# Li3P (P6_3/mmc): finding the biaxial strain in the (0001) plane that gives a chosen mean nearest-neighbour distance

Which biaxial strain in the (0001) plane brings the mean nearest-neighbour distance of Li3P (P6_3/mmc) to 2.4468 Å, within 0.0030 Å? Calculations with PBEsol+D3, carried out in GPAW 26.7.0, settle this. The available runs are limited to -2, -1, 0, +1 and +2 %.

At 0 %, the calculation yields 2.4333 Å.

The current value is too low. Since stretching a crystal usually moves its atoms apart, the setting should move accordingly. The next run uses +1 %. Its value is 2.4477 Å. The tolerance is satisfied. The search therefore ends.